We looked for the pressure at which the mean nearest-neighbour distance of Al6CuIr (P-6m2) comes to 2.489 Å, allowing a tolerance of 0.002 Å. Each run used PBE in GPAW. Calculations are available only at the following settings: 0, 1.5, 3 and 6 GPa.

At 0 GPa, the starting point, the result is 2.510 Å.

The value so far is too high. Since pressure usually brings the atoms closer together, the next setting to try is 3 GPa, which gives 2.489 Å. The search is finished: the result lies within the tolerance, reached in two runs.